Our question: among 12 crystals of space group I-4, which one has a mean nearest-neighbour distance of 2.7067 Å, to within 0.0200 Å? Each candidate is calculated separately with PBE in the unnamed code. Here is the mean atomic mass of each candidate, known before the search begins.

```
candidate   mean atomic mass (u)
K2HgSiSe4                  77.84
K2CdSiSe4                  66.82
SrZrSnPbO6                 60.07
SrZrHfPbO6                 66.05
K2ZnSiSe4                  60.94
InPS4                      45.67
SiGeSn4C4                  62.36
LiIn2CuSe4                 77.00
HfTi2SnO8                  43.41
Ga2HgSe4                   93.70
ZnHgSiSe4                  87.13
AlGaAg2Te4                102.86
```

Earlier results tell us something helpful about crystals of space group I-4: those with a higher mean atomic mass mostly have a larger mean nearest-neighbour distance. We let this guide the search. We start with K2ZnSiSe4. The calculation gives 2.5883 Å. We are below the target, so we go to K2CdSiSe4, whose mean atomic mass of 66.82 u is higher. This gives 2.6238 Å. A linear estimate from the last two results suggests a mean atomic mass of about 80.55 u. Among the crystals still left, K2HgSiSe4 is nearest, at 77.84 u. Its result is 2.6353 Å. Too low. The next candidate should have a higher mean atomic mass, so we take ZnHgSiSe4, at 87.13 u, and get 2.3914 Å. This is a reminder that a rule of thumb can fail: ZnHgSiSe4 took us further from the target. The mean atomic mass is not the only factor, so we keep searching. Since the value falls short, we look for a higher mean atomic mass. AlGaAg2Te4 has 102.86 u, and its result is 2.6997 Å. This crystal matches the target closely enough, and the search is complete.